Among 15 crystals that contain manganese, we seek one whose formation energy equals −0.4809 eV/atom within 0.0900 eV/atom. The formation energy is computed with PBEsol in SIESTA 5.4.2, for a single candidate per run.

Earlier calculations already give the mean nearest-neighbour distance for every candidate. These values are collected in the following table.

| candidate | structure | mean nearest-neighbour distance (Å) |
|---|---|---|
| MnO2 | Fd-3m | 1.90 |
| LaMnZn2 | P4/mmm | 2.75 |
| Mn2CuBiSe4 | Cm | 2.48 |
| Sr2VMnO6 | P4/mmm | 2.04 |
| MgMnO2 | P3m1 | 2.00 |
| MnFeNi | P3m1 | 2.37 |
| Mn2HN | R-3m | 1.94 |
| MnN | zinc blende | 1.83 |
| MnS2 | Pnnm | 2.22 |
| MnAg3 | Cmmm | 2.83 |
| Mn3Zn2Ag | Cmmm | 2.64 |
| MnCdTe2 | R3m | 2.73 |
| MnCdSeS | Cm | 2.42 |
| Mn5Co4Pt | P4/mmm | 2.47 |
| MnFeNiPd | Pmmm | 2.57 |

Among crystals that contain manganese, a larger mean nearest-neighbour distance mostly goes with a higher formation energy, as earlier results show. We use this to choose which candidate to calculate.

The first candidate is MnAg3. Its formation energy comes out as 0.2176 eV/atom.

Too high. The next candidate should have a smaller mean nearest-neighbour distance, so we take Mn3Zn2Ag, whose mean nearest-neighbour distance is 2.64 Å. Result: 0.1728 eV/atom.

Since we are above the target, we move to a smaller mean nearest-neighbour distance. MnCdSeS, at 2.42 Å, gives −0.4903 eV/atom.

Hence this crystal is the one we set out to find, and the search ends.